Using PET-OMAD-S in UPET 0.3.1, we calculate the Debye temperature of 13 crystals of four elements one at a time until one reaches 258.0 K, within 10.0 K.

Earlier calculations give the volume per atom of each candidate:

```
candidate,structure,volume per atom (Å³)
Zn4CdSe4S,R3m,22.79
HfNbWC3,P3m1,11.10
Ti3Ta3Si2B,P-62m,14.80
LiSiGeN3,Cm,10.40
Mg2ZnCd2Te5,R3m,32.60
Ba2TiNbO6,Fm-3m,13.09
Zn8Te4SeS3,I-4m2,23.81
CaZnGaPt,R3m,20.16
ZnInAsTe,R3m,28.20
HfAlWC,P-6m2,14.39
AlIn2SbAs2,P3m1,28.32
Li2AlBS4,I-4,17.09
BeCd2Te2S,I-4m2,26.69
```

The choice follows a trend seen in earlier results for crystals of four elements. Those with a larger volume per atom mostly have a lower Debye temperature.

We begin the search with LiSiGeN3 and obtain 752.8 K.

We need a lower value, so we choose Mg2ZnCd2Te5, with a larger volume per atom of 32.60 Å³. Its result is 169.7 K.

The last two results, on a straight line, place the target at a volume per atom near 29.24 Å³. AlIn2SbAs2 lies closest with 28.32 Å³ and gives 236.0 K.

A linear estimate from the last two results points to a volume per atom of about 26.90 Å³. We take BeCd2Te2S, at 26.69 Å³ the closest remaining candidate, and obtain 217.8 K.

Against the rule of thumb, BeCd2Te2S leaves us further from the target, which shows the limits of the volume per atom as a guide. We need a higher value, so we choose Zn8Te4SeS3, with a smaller volume per atom of 23.81 Å³. Its result is 264.6 K.

With this crystal the search is complete after five runs, since it is the one we are looking for.